To establish the biaxial strain in the (001) plane that gives ZrHf4C2N3 (Imm2) an in-plane stress of -7.47 GPa, within 2.00 GPa, a series of PET-OMat-S calculations is run in UPET. Calculations are available only at -3, -1.5, +1.5 and +3 %.

The search begins at +3 %, where the result is 13.91 GPa. More stretching needs more tensile stress, as is known. As the value so far is too high, the search continues with +1.5 %, which produces 7.14 GPa. A straight line through the two most recent results suggests the target near -1.7 %. The closest available setting is at -1.5 %, and there the value is -7.97 GPa. This satisfies the tolerance. The search therefore ends, having required three runs in total.